**Selecting crystals that contain aluminium by elastic constant C44**

Which of 12 crystals that contain aluminium has an elastic constant C44 of 66.0 GPa, within 4.0 GPa? The elastic constant C44 is calculated with PET-OMAD-S in UPET, one candidate at a time.

The table below lists the formation energy of every candidate, taken from earlier calculations.

| candidate | structure | formation energy (eV/atom) |
|---|---|---|
| NbAlRu2 | Heusler | −0.6376 |
| Al4As3P | P-43m | −0.4616 |
| Al4AuPd | R-3m | −0.5333 |
| Al4Cu | I4/mmm | −0.0673 |
| Al2InAs2P | I-4m2 | −0.3748 |
| AlGaIn4Sb6 | P3m1 | −0.0716 |
| Li3MgAl4 | P-4m2 | −0.0758 |
| TiAlCu2 | Heusler | −0.3249 |
| Ta6AlGeC4 | P-6m2 | −0.6093 |
| Al2AsN | P-4m2 | −0.6130 |
| AlInP2 | P-4m2 | −0.3747 |
| ScAl2N3 | P3m1 | −1.4804 |

Earlier results show a trend for crystals that contain aluminium. Those whose formation energy is higher mostly have a lower elastic constant C44, and this guides the selection.

The first candidate is Al4As3P, with an elastic constant C44 of 49.1 GPa. To bring the value up, Al2AsN is chosen for its lower formation energy of −0.6130 eV/atom. It yields 65.0 GPa. This value matches the target of 66.0 GPa within the tolerance, so the search ends with this crystal.